# Finding the strain along [0001] under uniaxial stress that gives MoGeC2 (P3m1) a target density

The aim is to find the strain along [0001] under uniaxial stress at which MoGeC2 (P3m1) has a density of 6.325 g/cm³ (tolerance 0.006 g/cm³). Calculations were run with PET-MAD-S 1.6 in UPET 0.3.1. The available settings are limited to 0, +1.5, +3 and +4.5 %.

The search begins at 0 %, which yields 6.448 g/cm³. It is known that stretching a crystal usually lowers its density. As the value at this point was too high, +1.5 % was chosen next and returned 6.412 g/cm³. From a linear estimate the target should lie at roughly +5.1 %. The run is made at +4.5 %, the closest available setting, and returns 6.327 g/cm³. As this is close enough to the target of 6.325 g/cm³, no further runs were needed.